The aim is to find, among 13 point defects in crystals that contain phosphorus, a crystal whose change in volume per atom is -2.79 % to within 0.20 %. Candidates were calculated one after another using r2SCAN in the unnamed plane-wave code. The distance to the site's neighbours of each candidate is known from earlier calculations and is listed in the table below.

```
candidate    crystal structure                      defect  mean distance to neighbours (Å)
InP                   wurtzite  Sb-doped, cell of 36 atoms                             2.76
Ga3As2P                  I-4m2  Ge-doped, cell of 30 atoms                             2.41
In7As5P2                   R3m                      20% Ge                             2.68
Ga4In2Sb3P3               Pmm2  Zn-doped, cell of 24 atoms                             2.58
LaRu4P12                  Im-3  Ni-doped, cell of 34 atoms                             2.34
BeSnAsP                     Cc   B-doped, cell of 32 atoms                             2.07
Be3P2                     Ia-3  Al-doped, cell of 40 atoms                             2.33
Ti2SbP                P6_3/mmc                    12.5% Cd                             2.92
GaP                   wurtzite   B-doped, cell of 36 atoms                             2.07
Ca3Zn2Cu2P4              P-3m1  Ge-doped, cell of 33 atoms                             2.38
Al2Ga2As3P               P-4m2   C-doped, cell of 32 atoms                             2.01
MnPt5P                  P4/mmm  Au-doped, cell of 28 atoms                             2.58
Ga5As4P                   Imm2  Si-doped, cell of 30 atoms                             2.38
```

Among point defects in crystals that contain phosphorus, a larger distance to the site's neighbours has in earlier results mostly gone together with a larger change in volume per atom, and the search makes use of this.

Starting with Si-doped Ga5As4P, the result is -0.25 %.

As the result exceeds the target, the search moves to a smaller distance to the site's neighbours. The next candidate, C-doped Al2Ga2As3P (2.01 Å), yields -3.41 %.

To raise the result, a candidate with a larger distance to the site's neighbours is needed. B-doped GaP, at 2.07 Å, gives -2.75 %.

The result falls within the tolerance, so this crystal is the one that was looked for, and the search ends after three runs.